Finding the thickness of a film with (110) faces that gives ZnO (zinc blende) the mean nearest-neighbour distance we want

We want the thickness of a film with (110) faces at which the mean nearest-neighbour distance of ZnO (zinc blende) reaches 1.9290 Å, within 0.0010 Å, and we find it with Tersoff calculations in LAMMPS. The settings we can actually compute are 6.5, 8.2, 9.8 and 11.5 Å, and that is the full list.

Our first try is at 11.5 Å, and it comes out at 1.9405 Å.

Starting at an end of the range, we get a value that is too high. That leaves one direction to search in. 8.2 Å comes next and gives 1.9287 Å.

Close enough: the result sits within the tolerance, so the search ends here.